The biaxial strain in the (001) plane at which the strain normal to the plane of Ni3PtSiGe3 (Pm) reaches −1.3 % within 0.2 % is sought. It is determined by PET-OMat-S calculations with UPET 0.3.1. Runs are restricted to -1.6, -0.8, +0.8 and +1.6 %, and no other settings can be used.

At +0.8 %, a value of −0.9 % is obtained. It is known that a crystal that is stretched in a plane usually gets thinner across it. With the current value too high, +1.6 % was therefore chosen next, and −1.9 % was obtained. The search ends without a match. The results for +0.8 % and +1.6 %, which are adjacent settings, bracket −1.3 %, yet both fall outside the tolerance. +0.8 % comes closest, at −0.9 %. Linear interpolation places the target at roughly +1.12 %.